# Finding the pressure at which KZr2BiO6 (Pmm2) reaches a target mean nearest-neighbour distance

At which pressure does the mean nearest-neighbour distance of KZr2BiO6 (Pmm2) reach 2.179 Å, within 0.002 Å? We answer this with MACE-MPA-0 calculations in MACE. The choice is limited to 0, 2.5, 5 and 10 GPa. A run at a setting in between is not possible.

The first setting is 2.5 GPa. It gives 2.169 Å.

So far the result is too low. Because pressure usually brings the atoms closer together, the next setting is 0 GPa. It gives 2.178 Å.

This is close enough to 2.179 Å. The search ends after two runs.